We want the pressure at which Au4NF (P-43m) has a maximum zone-centre phonon frequency without LO shift of 651.0 cm⁻¹, give or take 4.0 cm⁻¹. The runs below use PW91 in SIESTA. The settings available are 0, 2.5, 5 and 10 GPa. No other values can be run.

Starting at 0 GPa, the run gives 624.0 cm⁻¹. Since the opening run sat at an extreme of the available settings and fell short, there is only one direction left to go. The next choice is therefore 2.5 GPa, which gives 651.1 cm⁻¹. That meets the target within the tolerance, and the search ends here. Between the runs, 651.0 cm⁻¹ itself would be hit at around 2.49 GPa.